This section determines the thickness of a film with (100) faces that brings the electron affinity of SiO2 (rutile) to 4.05 eV within 0.01 eV. The calculations use PBEsol+D3(BJ) in GPAW 26.7.0. The crystal structures used here come from an earlier relaxation with PBEsol. The calculations cover only the settings 4.2, 6.3, 8.4 and 10.5 Å.

The search opens with a run at 10.5 Å. It yields 3.90 eV. With the first run at the outermost setting and its value too low, all remaining settings lie on a single side. The calculation therefore continues with 8.4 Å, which yields 3.95 eV. The direction is correct, yet the step falls short. The next run, at 4.2 Å, lies further on and yields 4.17 eV. With the target enclosed by the runs at 4.2 Å and 8.4 Å, we choose 6.3 Å in between. It yields 4.05 eV. Here the result reaches the target of 4.05 eV within the tolerance, and the search ends.